Al3In3As2P4 (Cm): the share of P replaced by Sb that gives a chosen transverse speed of sound

The question here is the share of P replaced by Sb at which the transverse speed of sound of Al3In3As2P4 (Cm) comes to 2.6 km/s, within 0.1 km/s. It is answered by calculations with MACE-MPA-0+D3(BJ) in MACE. Calculations can be done at 25, 50, 75 and 100 % and at no other setting.

The first value, obtained at 50 %, is 2.4 km/s.

The value is too low. Since a single run does not show the direction, a second one follows at 25 % and gives 2.6 km/s. This agrees with 2.6 km/s to within the tolerance, and the search is complete.